At what strain along [0001] under uniaxial stress does ZnSiN2 (P3m1) have a volume per atom of 10.84 Å³, within 0.01 Å³? PBE runs in VASP 6.6.1 are used to find out. The available settings are -1, 0, +1 and +2 %, and nothing in between can be run.

Starting at 0 % yields 10.77 Å³. So far the result is too low, and stretching a crystal usually gives it more volume. That points to +2 %, which gives 10.92 Å³. A straight line through the last two runs reaches the target near +0.9 %. The nearest available setting is +1 %, which gives 10.84 Å³. Close enough to 10.84 Å³. The search stops after three runs.